For W2Mo2SeS7 (P3m1), we look for the pressure at which the volume per atom equals 17.50 Å³ within a tolerance of 0.03 Å³. The answer is found by running PET-OMat-S+D3(BJ) calculations in UPET at several settings. The settings available for runs are 0, 0.5, 1, 1.5 and 2 GPa, and each run uses exactly one of them.

Starting at 0 GPa, the value obtained is 17.83 Å³. The value so far was too high, and since pressure lowers the volume per atom, the search moved to 1 GPa, which gave 17.49 Å³. As this lies within the tolerance of the target, the search ended at this point.